Finding the pressure that gives O (P4_2/mnm) the wanted band gap

We look for the pressure that gives O (P4_2/mnm) a band gap of 9.1 eV, within 0.1 eV, using QSGW calculations in VASP. Structures were not relaxed with the method used here but earlier, with HSE06+D3. For this exercise, the available settings are limited to 0, 1.5, 3 and 4.5 GPa.

The first run, at 0 GPa, gives 10.1 eV. Since the starting setting was an extreme one and its result came out too high, the search can only move in one direction. Trying 3 GPa gives 8.5 eV.

Drawing a straight line through the last two results gives an estimate of about 1.9 GPa. We run at 1.5 GPa, the nearest available setting, and get 9.1 eV. That is close enough to 9.1 eV: 1.5 GPa gives 9.1 eV, and three runs were needed.